To find the pressure at which AlP (zinc blende) has a volume per atom of 19.7 Å³ (within 0.1 Å³), calculations were run with r2SCAN+D3(BJ) using the unnamed plane-wave code. The settings covered by the runs are 0, 1.5, 3 and 6 GPa. No other settings can be checked with this data.

The first run, at 0 GPa, gives 20.3 Å³.

So far the value is too high. It is known that pressure lowers the volume per atom. This points to 3 GPa as the next setting, and the run there gives 19.7 Å³. Since this falls within the tolerance, the search is complete.